The biaxial strain in the (0001) plane is varied until the calculated strain normal to the plane of Sb2Te2Se (R-3m) comes within 0.200 % of -1.863 %. All runs use r2SCAN+D3(BJ) in VASP. Results may be obtained at -1.6, -0.8, +0.8 and +1.6 %, but not at intermediate or other settings.

The first run, at -0.8 %, gives 0.826 %. At this stage the result was too high. It is known that a crystal that is stretched in a plane usually gets thinner across it. Accordingly, the search moved to +1.6 %, where the calculated value was -1.741 %. This satisfies the tolerance. In total the search comprised two runs.